Locating a prescribed formation energy within crystals of space group P4/mmm

Among 12 crystals of space group P4/mmm, one with a formation energy of -1.947 eV/atom, within 0.090 eV/atom, is wanted. Calculations with SevenNet-l3i5 in SevenNet treat one candidate at a time. Earlier calculations give the mean nearest-neighbour distance of every candidate. These values are collected in the following table.

| candidate | mean nearest-neighbour distance (Å) |
|---|---|
| TiNbAl5Co | 2.71 |
| CaZr2SnS6 | 2.69 |
| La2LuAlO6 | 2.11 |
| LiCuBr2 | 2.70 |
| Sr2NbPbO6 | 2.24 |
| WMoSi4 | 2.61 |
| Sr2TiBiSe6 | 2.76 |
| InAgSe | 2.84 |
| Y2ZnPt | 3.06 |
| TiAl | 2.82 |
| SrPdO2 | 2.22 |
| SrTi2PbO6 | 2.14 |

Among crystals of space group P4/mmm, a larger mean nearest-neighbour distance has mostly gone with a higher formation energy in earlier results. The search uses this to choose among the candidates. A first calculation for SrPdO2 gives a formation energy of -1.600 eV/atom. This is too high, so a crystal with a smaller mean nearest-neighbour distance comes next. It is La2LuAlO6, with a mean nearest-neighbour distance of 2.11 Å, and it gives -3.211 eV/atom. The result falls short of the target. We therefore turn to SrTi2PbO6, whose mean nearest-neighbour distance of 2.14 Å is larger. Its value is -2.716 eV/atom. The search ends without a match. On the results so far and the rule that guided the search, the wanted crystal should have a mean nearest-neighbour distance between 2.14 Å and 2.22 Å. None of the untried candidates lies in that range. The closest result was that of SrPdO2, at -1.600 eV/atom.